Si3SnC4 (P-43m): finding the strain along [111] under uniaxial stress that gives the wanted volume per atom

At which strain along [111] under uniaxial stress does the volume per atom of Si3SnC4 (P-43m) reach 11.63 Å³, within 0.01 Å³? I answered this with GFN1-xTB calculations in tblite. Runs are possible at -1, -0.5, 0, +0.5 and +1 % and at no other settings.

At 0 % the result is 11.70 Å³.

The result so far is too high. Since stretching a crystal usually gives it more volume, I moved to -1 %, which gives 11.63 Å³.

This meets the target of 11.63 Å³ within the tolerance, and I stopped after two runs.